To determine which of 12 crystals that contain sulfur has a maximum zone-centre phonon frequency without LO shift of 340.7 cm⁻¹ (tolerance 8.0 cm⁻¹), successive PET-OMAD-S calculations were performed in UPET 0.3.1, one candidate at a time. For reference, the previously calculated mean nearest-neighbour distance of each candidate is given in the table.

| candidate | mean nearest-neighbour distance (Å) |
|---|---|
| KLiS (P4/nmm) | 2.73 |
| Pb6Te2Se3S (Pm) | 3.05 |
| PdSeS (Pca2_1) | 2.27 |
| SnPb2SeS2 (I4/mmm) | 2.92 |
| ZnS (P6_3mc) | 2.32 |
| BaSnS3 (P6_3/mmc) | 2.72 |
| Sn4Se3S5 (R3m) | 2.61 |
| Mg3SeS2 (P3m1) | 2.46 |
| SnPb3Se2S2 (Pmmm) | 2.97 |
| K2Bi4S7 (C2/c) | 2.65 |
| Cu2HgSnSeS3 (Cm) | 2.34 |
| Cd2TeS (P3m1) | 2.60 |

Earlier data for crystals that contain sulfur suggest that the mean nearest-neighbour distance and the maximum zone-centre phonon frequency without LO shift vary in opposite directions: where the mean nearest-neighbour distance is larger, the maximum zone-centre phonon frequency without LO shift is mostly lower. The choice of candidates followed this pattern. The initial candidate was SnPb2SeS2, whose maximum zone-centre phonon frequency without LO shift came out at 171.0 cm⁻¹. With the result below the target, the search moved to Cu2HgSnSeS3, whose mean nearest-neighbour distance is smaller at 2.34 Å, and obtained 321.2 cm⁻¹. The result lies below the target. The next candidate, PdSeS, has a smaller mean nearest-neighbour distance (2.27 Å) and gave 368.7 cm⁻¹. A straight line through the last two results places the target at a mean nearest-neighbour distance of about 2.31 Å. Of the remaining candidates, ZnS (2.32 Å) comes closest, and it gave 335.8 cm⁻¹. As the value lies within the tolerance, this is the crystal sought, found after four runs.